Our target is a mean nearest-neighbour distance of 2.3162 Å for NiS (NiAs type), within 0.0020 Å, and the setting to vary is the biaxial strain in the (0001) plane. Each run is an LDA calculation in Quantum ESPRESSO 7.5. The calculations can only be run at a fixed set of settings, however: -1, 0, +1 and +2 %.

The first run, at 0 %, gives 2.3193 Å.

At this point the value is too high. It is well established that stretching a crystal usually moves its atoms apart, so −1 % is the sensible next step. It gives 2.3105 Å.

No available setting hits the target. The neighbouring settings −1 % and 0 % bracket 2.3162 Å, yet both miss it by more than the tolerance allows. The nearest result comes from 0 %, with 2.3193 Å. Interpolating linearly between them puts the target at roughly −0.4 %.